The goal is a formation energy of -1.360 eV/atom, within 0.050 eV/atom, found among 10 crystals of the NiAs type. The formation energy of each candidate is calculated in turn with PW91 in GPAW.

We have the mean nearest-neighbour distance for all candidates from earlier calculations. They are listed here.

<table>
<tr><th>candidate</th><th>mean nearest-neighbour distance (Å)</th></tr>
<tr><td>GaN</td><td>2.16</td></tr>
<tr><td>NbCu</td><td>2.49</td></tr>
<tr><td>ZnSe</td><td>2.69</td></tr>
<tr><td>LuTe</td><td>3.04</td></tr>
<tr><td>YTe</td><td>3.10</td></tr>
<tr><td>AlCu</td><td>2.52</td></tr>
<tr><td>GaSe</td><td>2.78</td></tr>
<tr><td>NiSb</td><td>2.61</td></tr>
<tr><td>CuSn</td><td>2.64</td></tr>
<tr><td>ScTe</td><td>2.95</td></tr>
</table>

The choice is guided by earlier results for crystals of the NiAs type. There, crystals with a larger mean nearest-neighbour distance mostly had a lower formation energy. Candidate one is NiSb, which gives -0.266 eV/atom. The last result sits above the target. Next comes YTe, with its larger mean nearest-neighbour distance of 3.10 Å, and it gives -1.369 eV/atom. That matches -1.360 eV/atom within the tolerance, so this is our crystal.